Setting the mean nearest-neighbour distance of Sc3AlInN5 (Imm2) through the share of Sc replaced by Y

The target is a mean nearest-neighbour distance of 2.28 Å for Sc3AlInN5 (Imm2), with a tolerance of 0.01 Å. The share of Sc replaced by Y is varied between runs, each calculated with PBEsol in VASP. At settings other than 0, 33.3, 66.7 and 100 %, no runs could be done.

At 0 %, the first calculation yields 2.17 Å. The value from the first run is too low, and that run used the extreme setting. Accordingly, the search continues on the one remaining side with 33.3 %, which gives 2.19 Å. The change was in the right direction but insufficient, so the setting is moved further to 66.7 %. This gives 2.24 Å. By a linear estimate based on the last two runs, the target lies at about 93 %. The next run is therefore at 100 %, with the result 2.28 Å. With this value the tolerance is met, and the search is complete.